Calculations with LDA in GPAW 26.7.0 are made for one candidate at a time to find which of 13 crystals of space group P-43m has a maximum zone-centre phonon frequency without LO shift of 391.80 cm⁻¹ to within 8.00 cm⁻¹.

The mean atomic mass is already known for all candidates and is listed as follows.

| candidate | mean atomic mass (u) |
|---|---|
| Al3InP4 | 40 |
| TiSi3Ge4 | 53 |
| Na2Cd3Te4 | 99 |
| Al4AsP3 | 34 |
| In4SbP3 | 84 |
| Na2Mg3Te4 | 70 |
| Si7Ge | 34 |
| Cu3AsSe4 | 73 |
| Cd4Te3Se | 114 |
| Si3Ge4Sn | 62 |
| Na2Zn3Te4 | 84 |
| NbAg3S4 | 68 |
| Na2Ca3Te4 | 75 |

Earlier results for crystals of space group P-43m show that those with a higher mean atomic mass mostly have a lower maximum zone-centre phonon frequency without LO shift. This guides the choice of candidates.

Cd4Te3Se is calculated first and gives 174.62 cm⁻¹. The value falls short of the target. Next is Si3Ge4Sn, which has a lower mean atomic mass (62 u). Result: 392.74 cm⁻¹. This is the crystal that was looked for, and the search ends.